Screening crystals of space group R-3m by their density

Which of 11 crystals of space group R-3m has a density of 3.939 g/cm³, within 0.100 g/cm³? To find out, the density is calculated for one candidate at a time with PBE in VASP.

For each candidate, the mean atomic mass is known in advance, as shown in the following table.

```
candidate  mean atomic mass (u)
InP2                      58.92
NiSi                      43.39
Ca2Al2O3                  26.02
AlP2                      29.64
Na2ClF                    25.11
Li3Si2N                   15.17
Sr3Al2O                   55.47
Rb3SrCl                   75.89
NaGa2F3                   36.57
GaP2                      43.89
LaScAs2                   83.43
```

Earlier results for crystals of space group R-3m show that those with a higher mean atomic mass mostly have a higher density as well. This trend guides the choice of which candidate to try next. The search begins with NiSi, which yields 6.233 g/cm³. Because the last value is too high, the next candidate should have a lower mean atomic mass. Li3Si2N, at 15.17 u, is chosen and yields 1.961 g/cm³. Drawing a straight line through the two latest results, we expect the target near a mean atomic mass of 28.24 u. The closest remaining candidate is AlP2 (29.64 u), which yields 3.076 g/cm³. The result falls short of the target. We therefore choose NaGa2F3, with its higher mean atomic mass of 36.57 u, and the calculation gives 3.508 g/cm³. At this point the search comes to an end without finding the crystal it was after. Both the guiding rule and the earlier results indicate a mean atomic mass between 36.57 u and 43.39 u, but among the candidates not yet tried there is none whose mean atomic mass lies between these bounds. The closest of the computed values was that of NaGa2F3, namely 3.508 g/cm³.